Among 14 crystals of space group R-3 that contain oxygen, we seek one with a band gap of 4.50 eV within 0.10 eV. The calculations use HSE06@PBE as implemented in GPAW 26.7.0, one candidate at a time. The crystal structures were relaxed beforehand with PBE.

We list the candidates together with their known mean atomic masses.

```
candidate  mean atomic mass (u)
ZrZnB2O6                  27.42
ZrCdB2O6                  32.12
HfWH2O6                   46.03
MgSiO3                    20.08
Li2NbSbO6                 32.45
MoPbH2O6                  40.12
NaLiN2O6                  15.39
TaPb2BiO6                 90.03
Li2TaNbO6                 38.37
NaSbO3                    38.55
ZrHgB2O6                  40.94
ZnIn2SiO6                 41.91
Na2NbSbO6                 35.66
Tl6WO6                   115.85
```

Among crystals of space group R-3 that contain oxygen, those with a higher mean atomic mass mostly have a smaller band gap, according to earlier results. The search uses this trend.

We start with ZrZnB2O6, which gives 6.23 eV. The result is too high. We therefore pick a crystal with a higher mean atomic mass: HfWH2O6, at 46.03 u. It gives 3.76 eV. We draw a straight line through the last two results. It places the target near a mean atomic mass of 40.45 u. The nearest remaining candidate, MoPbH2O6 at 40.12 u, gives 2.03 eV. The result for MoPbH2O6 moved away from the target, against the rule of thumb. The mean atomic mass is therefore not the only factor. The search continues. Since the value is below the target, we try Li2NbSbO6, with a lower mean atomic mass of 32.45 u. This gives 4.44 eV. It matches 4.50 eV within the tolerance. The search ends after four runs.